### Screening crystals that contain magnesium by maximum zone-centre phonon frequency without LO shift

Using PBEsol in VASP 6.6.1, I calculated the maximum zone-centre phonon frequency without LO shift for one candidate at a time, to find which of 12 crystals that contain magnesium reaches 218.92 cm⁻¹ within 20.00 cm⁻¹. From earlier calculations, the mean nearest-neighbour distance of every candidate is already known. The values are as follows.

| candidate | mean nearest-neighbour distance (Å) |
|---|---|
| MgCd (Fd-3m) | 3.0016 |
| Mg2Ge (P-62m) | 2.7531 |
| MgSnAs2 (I-42d) | 2.6160 |
| LuMgNO (P4/mmm) | 2.2295 |
| MgGa2GeN4 (Pmm2) | 1.8857 |
| Mg3Sn (Cu3Au type) | 3.1429 |
| Mg3ZnO4 (Pmm2) | 2.0067 |
| Mg5ZnSe6 (Cmmm) | 2.6902 |
| MgCu2Se2 (P-4m2) | 2.5000 |
| SrMg2Si2 (P-3m1) | 2.7981 |
| Mg4ZrSnO8 (P2/m) | 2.0363 |
| MgHgNF (P3m1) | 2.0056 |

Among crystals that contain magnesium, a larger mean nearest-neighbour distance has mostly gone together with a lower maximum zone-centre phonon frequency without LO shift in earlier results, and this guided the search.

The first candidate was LuMgNO, for which the maximum zone-centre phonon frequency without LO shift came out as 522.92 cm⁻¹. The result being too high, the next candidate was SrMg2Si2, which has a larger mean nearest-neighbour distance (2.7981 Å). It gave 283.64 cm⁻¹. Joining the last two results by a straight line suggests a mean nearest-neighbour distance of about 2.9519 Å. I took MgCd (3.0016 Å), the nearest of those left, and obtained 222.63 cm⁻¹. This result, 222.63 cm⁻¹ for MgCd, is within the tolerance, so the search ended after three runs.